Question: which of 12 crystals that contain arsenic has a longitudinal speed of sound of 3.316 km/s, within 0.070 km/s? The longitudinal speed of sound is calculated for one candidate at a time with PET-OMat-S in UPET 0.3.1. Each candidate's mean atomic mass is available beforehand, as listed here.

| candidate | structure | mean atomic mass (u) |
|---|---|---|
| ZnGeAsP | R3m | 61.0 |
| CdSnAsP | R3m | 84.3 |
| Al2Ga2SbAs3 | Cm | 67.5 |
| KAsS2 | R-3m | 44.5 |
| Al5InAs5P | Cm | 54.6 |
| AlGaIn2As4 | Pmm2 | 78.3 |
| AlGa4Sb2As3 | R3m | 77.4 |
| BaFeAgAs2 | I-4m2 | 90.2 |
| Co2PbAs2H2O10 | C2/m | 37.5 |
| Ga3In3SbAs4P | Pm | 83.8 |
| AlIn2AsN4 | Pm | 48.4 |
| AlGa2InSb3As | Cm | 90.2 |

Guided by earlier results for crystals that contain arsenic, where a higher mean atomic mass mostly came with a lower longitudinal speed of sound, the search picks candidates accordingly.

1. KAsS2 was calculated first and gives 5.175 km/s.
2. That is too high, so a crystal with a higher mean atomic mass is next: BaFeAgAs2, with a mean atomic mass of 90.2 u. It gives 3.323 km/s.

Target of 3.316 km/s met. This crystal is the one the search was after.